# Substitution energy among arsenic-doped crystals that contain tellurium

Our aim was to find a candidate among 12 arsenic-doped crystals that contain tellurium with a substitution energy within 0.04 eV of 0.46 eV. The calculations were done one crystal at a time in UPET 0.3.1 with PET-MAD-S 1.6.

The table below lists the change in volume per atom of each candidate, taken from earlier calculations.

```
candidate	crystal structure	defect	change in volume (%)
Cd7HgTe2Se6	Amm2	As-doped, cell of 32 atoms	-0.037
In4Te3	R-3m	As-doped, cell of 28 atoms	-0.027
ZnTe	zinc blende	As-doped, cell of 32 atoms	-1.412
Mg2BeCd2Te5	R3m	As-doped, cell of 30 atoms	-1.567
Ga4SnSb2Te	I-42m	As-doped, cell of 32 atoms	-2.163
GaTlTeSe	Ama2	As-doped, cell of 32 atoms	-0.542
Cd2TeS	P-4m2	As-doped, cell of 32 atoms	-1.349
Zn5Te3Se2	I-4m2	As-doped, cell of 30 atoms	-1.542
CdSn2Te2Se	P3m1	As-doped, cell of 24 atoms	-1.836
CdTe	wurtzite	As-doped, cell of 36 atoms	-1.236
BaYAgTe3	Cmcm	As-doped, cell of 36 atoms	-0.647
CdCu2GeTe4	C2	As-doped, +0.75% biaxial strain in the (110) plane, cell of 40 atoms	-0.726
```

Among arsenic-doped crystals that contain tellurium, earlier results show that a higher substitution energy is mostly found where the change in volume per atom is larger. This guided our choice.

For As-doped CdTe, our first candidate, we get a substitution energy of 1.19 eV. This is too high, so next we tried a crystal with a smaller change in volume per atom: As-doped Ga4SnSb2Te, whose change in volume per atom is -2.163 %. It gives 0.09 eV. From a straight line through the last two results, the target lies at a change in volume per atom of about -1.851 %. The nearest candidate left is As-doped CdSn2Te2Se, with -1.836 %, giving 1.02 eV. That is where we had to stop. Our results and the search rule point to a change in volume per atom somewhere between -2.163 % and -1.836 %, and none of the candidates left on the list sits in that range. As-doped Ga4SnSb2Te came closest, with 0.09 eV.